Finding the share of Li replaced by Ag that gives LiBeP (P4/nmm) a chosen band gap

At which share of Li replaced by Ag does the band gap of LiBeP (P4/nmm) reach 1.22 eV within 0.08 eV? Determined by calculations with optB88-vdW in VASP 6.6.1. Geometries come from a relaxation with PBE. Runs are possible only at 0, 25, 75 and 100 %.

At 100 %: 0.00 eV. The first run used the extreme setting, and its value was too low, so only settings on one side remain. Next is 25 %, giving 0.98 eV. By a straight line through the last two runs, the target lies at about 7 %. Run at 0 %, the nearest available: 1.38 eV. Search ended without a match. Results for the adjacent settings 0 % and 25 % enclose 1.22 eV but are outside tolerance. 0 % comes closest with 1.38 eV, and a straight line between the two crosses the target near 10 %.